Calculations with PBEsol in VASP 6.6.1 are used to find out which strain along [110] under uniaxial stress brings the transverse strain of Lu2Si2O7 (Fd-3m) to -0.10 %, to within 0.03 %. No settings other than -1, -0.5, +0.5 and +1 % can be used in the calculations.

At +1 %, the first calculation gives -0.24 %. The current result is too low. From physics it is known that a crystal that is stretched in one direction usually shrinks across it. Following this, the next run used -0.5 % and gave 0.13 %.

The last two results suggest, using a straight line, that the target lies at about +0.43 %. The run at +0.5 %, the nearest available setting, gives -0.11 %. This is within the tolerance of the target, so the search ends here.